## Screening crystals of three elements for a target volume per atom

Sought among 8 crystals of three elements: a volume per atom of 23.319 Å³, within 0.600 Å³. Candidates are calculated one at a time with PBEsol+D3(BJ) in VASP 6.6.1.

Already known mean atomic mass per candidate:

| candidate | structure | mean atomic mass (u) |
|---|---|---|
| SiGeO4 | Cmmm | 27.45 |
| ZnSnO3 | R3c | 46.42 |
| CuInS2 | P-4m2 | 60.62 |
| AlGa2As3 | P3m1 | 65.20 |
| LaAlO3 | cubic perovskite | 42.78 |
| In2AsP | R3m | 83.88 |
| Sr3BiN | Pm-3m | 97.17 |
| GePb3C2 | P3m1 | 119.71 |

Earlier results for crystals of three elements show that a higher mean atomic mass mostly goes with a larger volume per atom. This guides the choice of candidates.

1. For ZnSnO3, the first candidate, volume per atom is 11.144 Å³.
2. Since the target is undershot, the next candidate is Sr3BiN, whose mean atomic mass is higher at 97.17 u, and it returns 26.663 Å³.
3. Linear estimate: mean atomic mass of about 86.23 u. Closest remaining candidate In2AsP (83.88 u) gives 26.010 Å³.
4. The value is above the target, so the next candidate has a lower mean atomic mass. This is AlGa2As3 (65.20 u), which gives 22.125 Å³.

After four runs, the search stops without a result. Its rule and the values found so far call for a mean atomic mass between 65.20 u and 83.88 u, and no candidate left to try lies in that range. The closest value, 22.125 Å³, belongs to AlGa2As3.